## Finding the pressure that gives GaInN2 (P6_3mc) a chosen change in volume per atom

For GaInN2 (P6_3mc) we are looking for the pressure that gives a change in volume per atom of −2.635 %, with a tolerance of 0.200 %. The calculations use PBEsol in Quantum ESPRESSO. The list of possible settings is short: 2, 4, 6 and 8 GPa. Nothing outside that list can be run.

We begin at 2 GPa, which gives −1.232 %.

Starting at the edge of the available settings gave a value above what we want. Nothing lies past that edge, so the search can only continue inward, with 4 GPa. That run gives −2.502 %.

That falls within the tolerance, so we are done.